For GeS2 (single layer), the electron affinity is to be brought to 4.43 eV, within 0.02 eV, by varying the biaxial strain in its plane. Calculations with PBE in Quantum ESPRESSO 7.5 supply the values. Runs can be performed at -0.8, 0, +0.8 and +1.6 % and at no other settings.

Run one is made at 0 % and gives 4.33 eV. The result lies below the target. To learn which way to move, a second run is made at +1.6 %. It gives 4.56 eV. The last two runs, joined by a straight line, meet the target near +0.70 %. Of the available settings, +0.8 % is closest. It gives 4.44 eV. The search ends here, after three runs. The result is within the tolerance.